The share of Si replaced by Al is sought at which Si (diamond) has a lattice parameter a of 5.4390 Å, within 0.0020 Å, using calculations with r2SCAN in VASP. Calculations are available only at 0, 1.85, 3.12 and 6.25 %.

The search starts at 6.25 %, which gives 5.4710 Å. The value from the first run, made at an extreme setting, exceeds the target. With the search thus confined to one side, 1.85 % follows and gives 5.4502 Å. The target lies further on, and the run at 0 % yields 5.4399 Å. The run at 0 %, with 5.4399 Å, meets the target of 5.4390 Å.